The task is to find, among 15 crystals that contain magnesium, a crystal with a band gap of 0.83 eV within 0.07 eV. We use LDA in GPAW and treat the candidates one by one. A relaxation with PBE precedes these calculations and fixes the crystal structures.

The following table lists the mean atomic mass of each candidate, which is known beforehand.

\begin{tabular}{lrr}
\hline
candidate & structure & mean atomic mass (u) \\
\hline
MgIrAs2 & R3m & 92 \\
MgGaInO4 & R3m & 39 \\
Mg3Zn5O8 & Imm2 & 33 \\
MgPd2PtN3F3 & Pm & 53 \\
LaMgTlMoO6 & F-43m & 56 \\
MgCo4Ge & P-6m2 & 55 \\
MgSn5O6 & P3m1 & 59 \\
Na3YMgSe4 & P-43m & 55 \\
SrMgCl4 & R-3m & 42 \\
MgCr6Al2GaAs3 & P-6m2 & 53 \\
MgGeP2 & I-42d & 40 \\
BaMgGe & P4/nmm & 78 \\
MgPbTeSe & R3m & 110 \\
MgSnO3 & cubic perovskite & 38 \\
Li2MgGe2Pb & R3m & 65 \\
\hline
\end{tabular}

The choice of the next candidate follows a trend seen in earlier results for crystals that contain magnesium: a higher mean atomic mass mostly comes with a smaller band gap.

The first candidate is MgGaInO4, and its band gap comes out as 1.81 eV. Too high a value calls for a higher mean atomic mass. With 59 u, MgSn5O6 fits, and its calculation yields 0.83 eV. The crystal therefore satisfies the condition, and the search stops here.